Which of 12 crystals of space group Pa-3 has a volume per atom of 21.20 Å³, within 0.60 Å³? We calculate the volume per atom one candidate at a time with SevenNet-0 in SevenNet 0.13.0. The mean atomic masses of the candidates, known in advance, are:

```
candidate	mean atomic mass (u)
RuO2	44
RuTe2	119
CoTe2	105
PdSb2	117
PbO2	80
MgF2	21
TaTe2	145
MgO2	19
PdS2	57
TiO2	27
CoSe2	72
IrO2	75
```

The choice is guided by earlier results for crystals of space group Pa-3: where the mean atomic mass is higher, the volume per atom is mostly larger as well.

Starting with CoSe2, we obtain 16.71 Å³. The result falls short of the target. We move to a higher mean atomic mass and take CoTe2 (105 u), which yields 21.06 Å³. This crystal falls within the tolerance and is therefore the match. The search took two runs.